This page records a search for the pressure that gives TiTaO4 (Cmmm) a volume per atom of 10.859 Å³, within 0.020 Å³. All runs were made with PBEsol in VASP 6.6.1. No settings other than 0, 2.5, 5, 7.5 and 10 GPa are accessible for the runs.

A starting run at 0 GPa yields 11.104 Å³.

Because pressure lowers the volume per atom, a value that is too high indicates on which side the next setting should lie. The setting 5 GPa was taken and yielded 10.869 Å³. This result is accepted, as it falls within the tolerance of the target. The search required two runs.